The question is at which pressure the lattice parameter a of ZnSiN2 (R3m) reaches 3.0123 Å, within 0.0030 Å. We answer it with CHGNet 0.3.0+D3(BJ) calculations in the chgnet package. The available runs are at 0, 5, 10 and 15 GPa only.

The first calculation is at 0 GPa, and it gives 3.0351 Å.

We are too high at the moment. We know that pressure usually shortens the lattice parameters. That points to 5 GPa, which gives 3.0144 Å. That is within the tolerance, so the search stops here.